## Data on AlBAsN (R3m): pressure and the resulting lattice parameter a

The lattice parameter a of AlBAsN (R3m) is to be brought to 3.22 Å, within 0.01 Å, by adjusting the pressure. Each setting is calculated with rev-vdW-DF2 using VASP. Calculations are available only at the following settings: 0, 2, 4 and 6 GPa.

The first setting tried is 0 GPa, and the value there is 3.26 Å.

Because pressure usually shortens the lattice parameters, a value that is too high points the search towards 4 GPa, where the result is 3.24 Å.

That moved towards the target without reaching it, so the search goes further, to 6 GPa, which gives 3.22 Å.

This is within the tolerance, and the search ends after three runs.